# Finding the thickness of a film with (100) faces that gives GaInAg2Se4 (I-4) a set band gap

We calculate the band gap of GaInAg2Se4 (I-4) with r2SCAN in the unnamed plane-wave code at several values of the thickness of a film with (100) faces until it equals 0.91 eV within 0.02 eV. The search is restricted to the settings 6, 9, 12 and 15 Å.

Start at 12 Å, which gives 0.76 eV. This is too low. To find the direction, a second run at 9 Å gives 0.91 eV. The result is close enough to 0.91 eV, so the search is complete after two runs.